### Selection by change in volume per atom within a set of point defects in crystals that contain tellurium

We look for a crystal among 11 point defects in crystals that contain tellurium whose change in volume per atom is -3.1 %, to within 0.2 %. Each candidate is calculated in turn, using PBE+D3(BJ) in Quantum ESPRESSO 7.5. The distance to the site's neighbours of each candidate is known from earlier calculations. The values are listed below.

\begin{tabular}{lrrr}
\hline
candidate & crystal structure & defect & mean distance to neighbours (Å) \\
\hline
Cd6TeS5 & P3m1 & 16.7\% Li & 2.459 \\
Ga4TeSe2S & P3m1 & 12.5\% P & 2.336 \\
Sb2Te2S & P1 & Bi-doped, cell of 30 atoms & 2.783 \\
Hg4TeSe2S & Amm2 & 25\% Cu & 2.454 \\
Hg3TeS2 & C2 & Br-doped, cell of 24 atoms & 2.823 \\
In8Te2Se3S3 & P3m1 & 4.17\% Pb & 2.871 \\
GaIn3TeSe3 & P3m1 & I-doped, cell of 32 atoms & 2.838 \\
BiTe & P-3m1 & Sb-doped, cell of 36 atoms & 2.987 \\
BiSbTe2Se & R3m & Pb-doped, cell of 35 atoms & 3.100 \\
GaTlTeSe & P-6m2 & Sn-doped, cell of 32 atoms & 2.810 \\
BiSb3Te3Se3 & R3m & As-doped, cell of 30 atoms & 2.788 \\
\hline
\end{tabular}

Within point defects in crystals that contain tellurium, the distances to the site's neighbours and changes in volume per atom from earlier results mostly rise together. A larger distance to the site's neighbours thus points to a larger change in volume per atom. This guides which candidate is tried next.

The search begins with I-doped GaIn3TeSe3, which gives a change in volume per atom of 0.3 %. The result exceeds the target. So we choose Cd6TeS5 with 16.7% Li, whose distance to the site's neighbours is smaller at 2.459 Å. Its result is -3.2 %. This crystal fulfils the target of -3.1 %. The search is complete.